Aim: to find the biaxial strain in the (0001) plane at which the band gap of AlGaCu2O4 (P-3m1) reaches 1.28 eV, within 0.01 eV. Method: optB88-vdW calculations in VASP 6.6.1. Only the settings -0.8, 0, +0.8 and +1.6 % are available for the calculations.

The first run is made at 0 % and gives 1.35 eV. The value exceeds the target, and one run does not show which way to go, so +0.8 % is tried next. It gives 1.31 eV.

Drawing a straight line through the two latest results puts the target near +1.40 %, so the next run is at +1.6 %. It gives 1.28 eV. The result agrees with the target of 1.28 eV to within the tolerance, so the search is complete after three runs.